## Screening crystals of four elements for a target maximum zone-centre phonon frequency without LO shift

Target: a maximum zone-centre phonon frequency without LO shift of 332 cm⁻¹, within 20 cm⁻¹. Candidates: 12 crystals of four elements. Method: SevenNet-l3i5 in SevenNet 0.13.0, one candidate per run. The table lists the bulk modulus of each candidate, taken from earlier calculations.

```
candidate              bulk modulus (GPa)
Ta3Nb4VN8 (Cm)                     304.63
BaSrHgP2 (Cmc2_1)                   38.65
Ba3MgP2O (P4/mmm)                   34.27
AlGa2In2As5 (R3m)                   55.00
Mg2ZrTiO6 (P4/mmm)                 169.42
ZnCr4GeC2 (P-6m2)                  150.08
Lu2GaInO6 (R3)                     160.44
Sr4InAuN2 (Amm2)                    40.07
Ba2ScTaO6 (P4/mmm)                 140.67
MgZnSiO4 (I2_12_12_1)              118.08
SrCaNb2O6 (Imm2)                   164.16
MgHfZn3O6 (R3m)                    134.78
```

This trend holds for crystals of four elements in earlier results: a higher bulk modulus mostly means a higher maximum zone-centre phonon frequency without LO shift. It guides the next choice.

First, ZnCr4GeC2: the maximum zone-centre phonon frequency without LO shift is 617 cm⁻¹.

Too high, so a crystal with a lower bulk modulus is tried: Sr4InAuN2, at 40.07 GPa, which gives 342 cm⁻¹.

This is the crystal sought. In total, two runs were made.